For a set of 14 crystals of space group C2/m that contain tellurium, the task is to find one with a maximum zone-centre phonon frequency without LO shift of 161.9 cm⁻¹, within 5.0 cm⁻¹. Candidates are calculated one by one with PET-MAD-S 1.6+D3(BJ) in UPET.

Each candidate's mean atomic mass is known in advance and is given in the following table.

| candidate | mean atomic mass (u) |
|---|---|
| GaTe | 98.7 |
| Bi4Sb2Te9 | 148.5 |
| Bi4Te2Se3S | 136.0 |
| Bi2Sb2Te3Se3 | 128.1 |
| Sb2Te2Se | 115.5 |
| Sb4Te3S3 | 96.6 |
| Bi2Sb2Te5Se | 137.8 |
| Bi2Sb4Te3Se6 | 117.4 |
| Sb4Te5Se | 120.4 |
| BiSbTe2Se | 133.0 |
| MoTeSe | 100.8 |
| W2TeSe3 | 122.0 |
| Bi6Te3Se4S2 | 134.4 |
| Bi4Te3S3 | 131.5 |

Among crystals of space group C2/m that contain tellurium, a higher mean atomic mass has mostly come with a lower maximum zone-centre phonon frequency without LO shift in earlier results. The search used this to decide which candidate to try.

Bi2Sb2Te5Se is calculated first, with a result of 168.0 cm⁻¹.

Too high, so a crystal with a higher mean atomic mass is tried: Bi4Sb2Te9, at 148.5 u, which gives 162.2 cm⁻¹.

The search stopped here, since this crystal gives the required value within the tolerance.